The aim is to find the biaxial strain in the (001) plane at which AlGa2As3 (I-4m2) has an in-plane stress of -3.3 GPa, within 0.3 GPa. The runs use MS2 in VASP. The possible settings are -2.4, -1.2, +1.2 and +2.4 %. Values between them were not calculated.

The search starts at +1.2 %. This gives 1.2 GPa. The last result was too high. In general, more stretching needs more tensile stress. This led to -1.2 % as the next setting, with a result of -1.6 GPa.

A straight line through the last two runs reaches the target at about -2.7 %. The nearest available setting is -2.4 %. It gives -3.3 GPa. The result lies within the tolerance. No further runs were needed.